Candidate by candidate, rSCAN calculations in VASP 6.6.1 test 10 crystals of two elements for a maximum atomic spin moment within 0.08 μB of 1.87 μB. We take the structures as relaxed with r2SCAN and do not relax them again.

From earlier calculations, the density of states near the Fermi level of each candidate is known. The values are as follows.

```
candidate	DOS within 0.2 eV of the Fermi level (states/eV per atom)
MnAs (NiAs type)	0.41
Ni7Sb (Fm-3m)	1.15
CrO2 (P4_2/mnm)	0.17
MnSb (NiAs type)	0.41
VCu8 (I4/mmm)	0.47
CoRu (NiAs type)	1.20
MnBi (NiAs type)	0.36
CoNi (NiAs type)	0.99
CoCu (NiAs type)	0.54
MnP (NiAs type)	0.55
```

The search draws on a trend in earlier results for crystals of two elements. Those with a higher density of states near the Fermi level mostly show a smaller maximum atomic spin moment.

The first candidate is MnSb, and its maximum atomic spin moment comes out at 3.84 μB. To bring the value down, we try CoNi, with a density of states near the Fermi level of 0.99 states/eV per atom, which is higher. It returns 1.87 μB. With that, the search finds its crystal and ends.